The target is a volume per atom of 11.69 Å³, within 0.80 Å³, and the candidates are 12 crystals of three elements. Calculations with PBE+rVV10L in VASP are run for one candidate after another.

The search is guided by the mean atomic mass, which is known for each candidate and listed here.

```
candidate  structure  mean atomic mass (u)
Sn2SeS          Pmm2                  87.1
MnZnNi2         Pmmm                  59.4
In2SbAs         P4mm                 106.6
WMoN2          P-3m1                  77.0
TaNb3Bi4        Pmm2                 161.9
SnPb3Te4       Pm-3m                 156.3
Hf2N2O        Cmc2_1                  80.2
Al3InN4        Pm-3m                  31.5
Al2Ga3Sb5        R3m                  87.2
MoSeS          P-6m2                  69.0
LiInSe2       Pna2_1                  69.9
GaInTe2         I222                 109.9
```

Among crystals of three elements, a higher mean atomic mass has mostly gone with a larger volume per atom in earlier results. This trend guides the choice of candidates. The first calculation is for Hf2N2O. Its volume per atom comes out as 20.11 Å³. The result is above the target. The search therefore moves to a crystal with a lower mean atomic mass, Al3InN4 (31.5 u), which gives 9.78 Å³. The result is below the target. The search therefore moves to a crystal with a higher mean atomic mass, MnZnNi2 (59.4 u), which gives 12.01 Å³. That meets the target of 11.69 Å³ within the tolerance, and the search stops after three runs.